The task: find the biaxial strain in the (010) plane at which ZrCo5RuGe6 (Cmm2) has an in-plane stress of -14.596 GPa, within 1.000 GPa. We use PBEsol in GPAW for each run. Pick from -3, -1.5, +1.5 and +3 %. Those are the only settings we can run.

The first run, at +3 %, gives 10.050 GPa.

With the value too high, we look to what we know: more stretching needs more tensile stress. This points to -1.5 %, which gives -6.750 GPa.

Using a straight line through the last two runs, we expect the target near -3.6 %. The closest setting is -3 %, and it gives -14.571 GPa.

That falls within the tolerance. We are done after three runs.